Which of 15 crystals of four elements has a formation energy of -2.41 eV/atom, within 0.09 eV/atom? The formation energy is calculated for one candidate at a time. The calculations use PBE in VASP 6.6.1. Each candidate's mean nearest-neighbour distance comes from an earlier calculation. The table gathers these values.

```
candidate   structure  mean nearest-neighbour distance (Å)
ZrHf2MoO8        Amm2                               2.0814
Ge6SnTe6Se         Cm                               2.8208
ScSnSe2I        I-4m2                               2.7814
Cu2BiSbS4      P2_1/m                               2.3709
GaNiCuPt        F-43m                               2.5812
CaNb2Pb3O9      P-3m1                               2.1222
TiAlWC         P6_3mc                               2.2812
YNbMn2O6           Cc                               2.0010
Zn2CdSnO4          Pm                               2.0585
IrRu2MoO8        Pmmm                               1.9689
NaRu2BiO6        Cmm2                               2.0411
CoNiPdPt         Cmmm                               2.5668
ScAl2InN4         R3m                               2.1515
Al2GaAsP2        P3m1                               2.4012
La2Y2N3F3          Pm                               2.3327
```

The choice is guided by earlier results. In crystals of four elements, the mean nearest-neighbour distance and the formation energy mostly rise together. A larger mean nearest-neighbour distance points to a higher formation energy.

1. The first candidate is ScSnSe2I. Its formation energy comes out at -0.90 eV/atom.
2. The result is above the target. A crystal with a smaller mean nearest-neighbour distance is needed. La2Y2N3F3 has a mean nearest-neighbour distance of 2.3327 Å, and it gives -2.47 eV/atom.

This is the crystal we were looking for.